Tuning the volume per atom of Sr2NbRuO6 (P4/mmm) by biaxial strain in the (110) plane

Using VASP with PBE, we searched for the biaxial strain in the (110) plane that brought the volume per atom of Sr2NbRuO6 (P4/mmm) to 12.845 Å³, within a tolerance of 0.020 Å³. Only the settings -1.6, -0.8, 0, +0.8 and +1.6 % were available for the calculations.

At -1.6 %, the initial run resulted in 12.721 Å³. The value obtained so far was too low. Since stretching a crystal usually gives it more volume, the search moved to -0.8 %, which gave 12.844 Å³. The target of 12.845 Å³ was thus met within the tolerance, and no further runs were made.